### Finding a crystal with a wanted net spin moment per atom among crystals that contain iron

I searched 11 crystals that contain iron for a net spin moment per atom of 0.67 μB, allowing 0.08 μB. The calculations were made with r2SCAN in VASP, one candidate after another. All structures had first been relaxed with PBE, and the calculations were made on those.

The table below lists the density of states near the Fermi level of each candidate, as known from earlier calculations.

| candidate | DOS within 0.2 eV of the Fermi level (states/eV per atom) |
|---|---|
| FeCoNi2 (Pmm2) | 0.9 |
| FeRuSb2O6 (C2/m) | 0.3 |
| FeCu3 (P4/mmm) | 0.5 |
| Fe3Co2Ni (P-3m1) | 1.1 |
| Mg2FeB6 (C2/m) | 0.3 |
| MnFe3Co2Ni2 (Fmmm) | 0.7 |
| Mn3Fe3Sn2N2 (P-4m2) | 0.8 |
| FeCo2 (I4/mmm) | 0.7 |
| MnFeBi2O6 (R3) | 0.4 |
| Fe3Ni2 (Immm) | 0.7 |
| Fe5Pt2Ru (Cmmm) | 1.0 |

Among crystals that contain iron, a higher density of states near the Fermi level has mostly gone together with a larger net spin moment per atom in earlier results, and this guided the search.

The first candidate was FeCo2, for which the net spin moment per atom came out as 2.10 μB. The result being too high, the next candidate was FeRuSb2O6, which has a lower density of states near the Fermi level (0.3 states/eV per atom). It gave 0.60 μB. This is the crystal I was looking for, so the search ends here.